For Na5LiS6 (Amm2), the aim is a lattice parameter b of 13.04 Å, within 0.01 Å, by adjusting the pressure. Each run is calculated with PBE in the unnamed code. Calculations are available only at 0, 0.5, 1 and 2 GPa.

The search starts at 0 GPa, which gives 13.08 Å. It is known that pressure usually shortens the lattice parameters. As the current value is too high, the next run uses 1 GPa and gives 12.94 Å. Drawn through the last two runs, a straight line meets the target at about 0.29 GPa. The next run is at 0.5 GPa, the nearest setting, and gives 13.01 Å. The search ends without a match. The settings 0 GPa and 0.5 GPa are neighbours whose results bracket the target of 13.04 Å, though both miss the tolerance. The closest result is that of 0.5 GPa, at 13.01 Å, and a linear estimate puts the target at about 0.29 GPa.

The table below summarizes every run, arranged in the sequence in which it was performed.

```
pressure (GPa)  b (Å)
0               13.08
1               12.94
0.5             13.01
```